For FeNiPt2 (P4/mmm), the lattice parameter c is to be brought to 3.6728 Å within 0.0010 Å by choosing the pressure. Runs use PBE in GPAW 26.7.0. Calculations are limited to 0, 1.5, 3 and 4.5 GPa.

A first run is made at 0 GPa. It gives 3.6929 Å.
3 GPa is tried next because the value so far is too high and pressure usually shortens the lattice parameters. The result is 3.6735 Å.
This lies close enough to the target of 3.6728 Å, and the search stops after two runs.